**Finding the pressure that gives Zn2GeSbP (P4mm) a chosen lattice parameter c**

For Zn2GeSbP (P4mm), which pressure gives a lattice parameter c of 6.932 Å, within 0.010 Å? We answer this with calculations in Quantum ESPRESSO 7.5, using PBE. Calculations can be run only at the following settings: 0, 1.5, 3 and 6 GPa.

The first run, at 0 GPa, gives 7.145 Å. The current value is too high. It is known that pressure usually shortens the lattice parameters, so the appropriate next step is 1.5 GPa, for which the value is 7.072 Å.

A straight line through the last two runs reaches the target at about 4.4 GPa. The nearest available setting is 3 GPa, which gives 7.016 Å. From the last two runs, a linear estimate places the target near 5.2 GPa. The run at 6 GPa, the nearest available, yields 6.925 Å. The result falls within the tolerance, so no further runs are needed. In all, four runs were made.